The strain along [001] under uniaxial stress is varied until the minimum direct gap of Li4PC2N3 (Amm2) lies within 0.008 eV of 2.057 eV. The minimum direct gap is obtained with PBEsol in Quantum ESPRESSO 7.5. Only the settings -1.2, 0, +1.2 and +2.4 % are available for calculation.

Starting at 0 %, the result is 2.107 eV. The value lies too high. To find which way to go, the next run is at -1.2 %, and it gives 2.055 eV. This result matches the target of 2.057 eV within the tolerance. The search ends here, after two runs.